## Dependence of the volume per atom of MgO (rock salt) on strain along [111] under uniaxial stress

To locate the strain along [111] under uniaxial stress that brings the volume per atom of MgO (rock salt) to 9.38 Å³ (tolerance 0.02 Å³), we carried out a series of PET-MAD-S 1.6 calculations with UPET 0.3.1. Calculations are available only at the following settings: -3, -1.5, 0, +1.5 and +3 %.

The search started at 0 % with a result of 9.28 Å³. Because stretching a crystal usually gives it more volume, a value that is too low indicates on which side the target lies. The next run was therefore made at +3 % and yielded 9.49 Å³. The straight line through the last two points meets the target at roughly +1.4 %. We therefore ran +1.5 %, the nearest available setting, and obtained 9.38 Å³. With the target of 9.38 Å³ reproduced within the tolerance, the search is complete.